Goal: a mean nearest-neighbour distance of 2.944 Å, within 0.030 Å. Candidates: 11 crystals of space group C2/m. Method: PET-OMAD-S in UPET, one candidate per run. Each candidate's mean atomic mass is known in advance. It is given below.

\begin{tabular}{lr}
\hline
candidate & mean atomic mass (u) \\
\hline
Hf2VC3 & 74 \\
InPt4Sb & 169 \\
In4Au & 131 \\
Hf3Ti2MoN6 & 68 \\
Na4AlAgSn2 & 58 \\
GeSn4PbTe6 & 127 \\
Al5Cu3Ag2 & 54 \\
Hg3Sn & 180 \\
Al2O3 & 20 \\
CuAu4 & 170 \\
Al3Ni2Cu3 & 49 \\
\hline
\end{tabular}

Earlier results for crystals of space group C2/m help here. In these, the mean nearest-neighbour distance is mostly larger when the mean atomic mass is higher.

1. First candidate: Al3Ni2Cu3. Result: 2.397 Å.
2. The result is below the target. We pick a crystal with a higher mean atomic mass. This is In4Au, at 131 u. It gives 2.943 Å.

This crystal fits. The search stops here.